**Searching crystals of three elements for a target linear thermal expansion coefficient at 300 K**

The aim is to find, among 13 crystals of three elements, one whose linear thermal expansion coefficient at 300 K is 4.33 ×10⁻⁶/K to within 0.60 ×10⁻⁶/K. Each candidate is calculated in turn with LDA, using Quantum ESPRESSO.

From earlier calculations, the bulk modulus is already known for every candidate:

| candidate | structure | bulk modulus (GPa) |
|---|---|---|
| ZrSiO4 | I4_1/amd | 236 |
| AlBP2 | P-4m2 | 120 |
| Be2TeSe | P-4m2 | 73 |
| ZrCO4 | I4_1/amd | 238 |
| LiAlGe | half-Heusler | 65 |
| BaZrO3 | I4/mcm | 170 |
| SrCaS2 | P4/mmm | 62 |
| GaInAs2 | P-4m2 | 66 |
| Pb4SeS3 | Pm-3m | 64 |
| AlInAs2 | P-4m2 | 68 |
| NaAgCl2 | P4/mmm | 51 |
| Sr4TeS3 | Pm-3m | 51 |
| Ba2TeSe | P4/mmm | 39 |

In earlier results for crystals of three elements, the ones whose bulk modulus is higher mostly have a linear thermal expansion coefficient at 300 K that is smaller, so the bulk modulus is a useful guide here.

1. Our first calculation is for NaAgCl2 and gives 26.53 ×10⁻⁶/K.
2. Being too high, this points towards a higher bulk modulus. The candidate ZrCO4, with a bulk modulus of 238 GPa, gives 3.82 ×10⁻⁶/K.

This is the crystal we were looking for, so the search stops here.